For Pb2SeS (P4/mmm), the biaxial strain in the (001) plane is sought at which the volume per atom equals 26.7 Å³ to within 0.1 Å³. The runs use PBEsol in VASP. Calculations can be done at -2.25, -1.5, -0.75 and 0 % and at no other setting.

The first run, at 0 %, gives 27.1 Å³. It is known that stretching a crystal usually gives it more volume. With the current value too high, the search continues at -1.5 %, which yields 26.4 Å³. A linear estimate from the last two runs puts the target at about -0.86 %. The nearest available setting, -0.75 %, gives 26.7 Å³. This agrees with 26.7 Å³ to within the tolerance, and the search is complete.